Among 10 crystals of space group P3m1, one is sought whose mean nearest-neighbour distance equals 2.326 Å to within 0.010 Å. Candidates are calculated in turn with PET-OMat-S+D3(BJ), using UPET. Each candidate is listed below with its mean atomic mass, a quantity already known:

| candidate | mean atomic mass (u) |
|---|---|
| ZnPbTe2 | 132 |
| Hf2Sn3Se5S5 | 85 |
| Ga2SiTe | 74 |
| Ga4Te3Se | 93 |
| Al2GaSb2P | 66 |
| ScGaN2 | 36 |
| GeSn4Se5S5 | 74 |
| Mo4Se7S | 81 |
| Al4GaInP6 | 40 |
| GaIn2Sb2As | 103 |

Among crystals of space group P3m1, a higher mean atomic mass has generally gone together with a larger mean nearest-neighbour distance in earlier results, and the search makes use of this.

For GaIn2Sb2As, the first candidate, the calculation yields 2.661 Å. Being too high, this result points to a crystal with a lower mean atomic mass. The choice falls on Al2GaSb2P (66 u), which yields 2.506 Å. The value lies above the target. The search therefore turns to Al4GaInP6, whose mean atomic mass of 40 u is lower, and obtains 2.368 Å. A lower mean atomic mass is called for, as the last value was too high. For ScGaN2, with a mean atomic mass of 36 u, the calculation gives 1.991 Å. The search ends without a match. From the results so far and the rule that guided the search, the wanted crystal should have a mean atomic mass between 36 u and 40 u. None of the untried candidates falls in that range. The closest result was that of Al4GaInP6, at 2.368 Å.